# The maximum zone-centre phonon frequency without LO shift of crystals of space group R-3m compared with a target value

Using PBE+D3(BJ) in CP2K, we calculate the maximum zone-centre phonon frequency without LO shift of 14 crystals of space group R-3m one by one until one reaches 269.56 cm⁻¹, within 10.00 cm⁻¹. The mean atomic mass of each candidate is already known and is listed in the table below.

```
candidate  mean atomic mass (u)
Sb2TeSe2                 105.81
LiSbO2                    40.17
LiBiO2                    61.98
Sb2Te3                   125.26
Sb                       121.76
AgSbS2                    73.44
AgAsS2                    61.73
AgBiS2                    95.24
Ca2Hg3Sn                 133.44
InAgS2                    71.70
ZnPb3S4                  101.90
LiAsO2                    28.46
Sb2Te2Se                 115.54
BaCaO2                    52.35
```

For crystals of space group R-3m, previous results suggest a simple guide: where the mean atomic mass is higher, the maximum zone-centre phonon frequency without LO shift is mostly lower. The candidates are picked with this in mind. First calculated is LiBiO2, and the result is 411.93 cm⁻¹. Since the result lies above the target, we turn to a crystal with a higher mean atomic mass. This is ZnPb3S4, at 101.90 u, and it gives 251.75 cm⁻¹. Joining the last two results by a straight line, the target falls at a mean atomic mass of roughly 97.46 u. Among those left, AgBiS2 with 95.24 u is nearest, and its result is 251.05 cm⁻¹. This is a step in the wrong direction. For AgBiS2 the mean atomic mass did not predict the result well, which shows that other factors matter too. The search goes on. Since the result lies below the target, we turn to a crystal with a lower mean atomic mass. This is AgSbS2, at 73.44 u, and it gives 250.40 cm⁻¹. The result for AgSbS2 moved away from the target, against the rule of thumb, so the mean atomic mass is not all that counts. The search continues. Since the result lies below the target, we turn to a crystal with a lower mean atomic mass. This is InAgS2, at 71.70 u, and it gives 262.88 cm⁻¹. This is close enough to 269.56 cm⁻¹, so this crystal is the answer to the search.